The aim is to determine at which strain along [001] under uniaxial stress the effective electron mass of BaSrZr2O6 (Pmm2) reaches 0.54 mₑ, within 0.01 mₑ. This is addressed with calculations at the LDA level in SIESTA. The underlying structures are those obtained from an earlier relaxation with PBEsol. Calculations are available only at -3, -1.5, 0, +1.5 and +3 %.

At +3 %, the starting point, the calculation gives 0.58 mₑ.

A value that is too high at the very edge of the range leaves only one direction open. Accordingly, 0 % is tried next, with a result of 0.54 mₑ.

This is within the tolerance of the target, and the search ends here.